The aim is to identify which of 11 crystals of space group I-4m2 has an elastic constant C44 of 114.35 GPa, within 4.00 GPa. The elastic constant C44 is calculated for one candidate at a time, using PET-OMat-S in UPET 0.3.1. Values of the mean nearest-neighbour distance from earlier calculations are available for each candidate and are shown in the table below.

| candidate | mean nearest-neighbour distance (Å) |
|---|---|
| BeCd2Te2Se | 2.6002 |
| MgZn2Se3 | 2.5089 |
| SrLiGaP2 | 2.6326 |
| SiGe9 | 2.4771 |
| CdHg4S5 | 2.5889 |
| Hg3SeS2 | 2.6228 |
| Si2PbC3 | 1.9740 |
| Si4SnC5 | 1.9322 |
| NbCoNiSi2 | 2.3529 |
| CoRuB2 | 1.9787 |
| Si5Ge2C3 | 2.0642 |

For crystals of space group I-4m2, previous results indicate that the elastic constant C44 is mostly lower where the mean nearest-neighbour distance is larger. The next candidate is chosen on this basis.

1. The first candidate is SiGe9, whose elastic constant C44 comes out as 54.85 GPa.
2. Being below the target, this result points to a crystal with a smaller mean nearest-neighbour distance. Si5Ge2C3, whose mean nearest-neighbour distance is 2.0642 Å, gives 39.98 GPa.
3. Against the expected trend, Si5Ge2C3 lies further from the target than before. The mean nearest-neighbour distance evidently does not determine the result alone, and the search proceeds. Being below the target, this result points to a crystal with a smaller mean nearest-neighbour distance. Si4SnC5, whose mean nearest-neighbour distance is 1.9322 Å, gives 181.96 GPa.
4. From the last two results, a linear estimate indicates a mean nearest-neighbour distance of approximately 1.9951 Å. The next candidate is therefore CoRuB2 (1.9787 Å), with the result 97.56 GPa.
5. The straight line through the two latest results reaches the target at a mean nearest-neighbour distance near 1.9694 Å. Si2PbC3, whose mean nearest-neighbour distance of 1.9740 Å is the closest among those left, gives 112.35 GPa.

This crystal meets the criterion, and no further candidates need to be examined.